## Search among crystals of space group P4mm that contain oxygen for a set band gap

This memo tracks a search over 11 crystals of space group P4mm that contain oxygen. Target band gap: 1.733 eV, within 0.060 eV. Runs use AM05 in Quantum ESPRESSO, one crystal at a time. All geometries come from a prior relaxation with PBEsol. For every candidate, the mean atomic mass is known in advance. It is given below.

\begin{tabular}{lr}
\hline
candidate & mean atomic mass (u) \\
\hline
PbZrO3 & 69 \\
Ba2ZrTiO6 & 51 \\
PbTiO3 & 61 \\
ZrTiPb2O6 & 65 \\
SnPbO3 & 75 \\
TaNbP2O10 & 35 \\
Ba3ZrTi2O9 & 50 \\
BaSrTi2O6 & 42 \\
ZrNbPb2O6 & 69 \\
Sr2ZrTiO6 & 41 \\
HfPbO3 & 87 \\
\hline
\end{tabular}

Earlier results on crystals of space group P4mm that contain oxygen are used here. In that group, the band gap is mostly smaller where the mean atomic mass is higher.

We start with Ba3ZrTi2O9. Result: 1.849 eV. Above target. Next candidate: Ba2ZrTiO6, whose mean atomic mass is higher at 51 u. Result: 2.429 eV. Ba2ZrTiO6 breaks the rule of thumb. Its result is further from the target, so the mean atomic mass alone is not enough. The search continues. Since the result is too high, a candidate with a higher mean atomic mass was selected, namely ZrTiPb2O6 (65 u), which gives 1.732 eV. ZrTiPb2O6 meets the target with 1.732 eV. The search took three runs.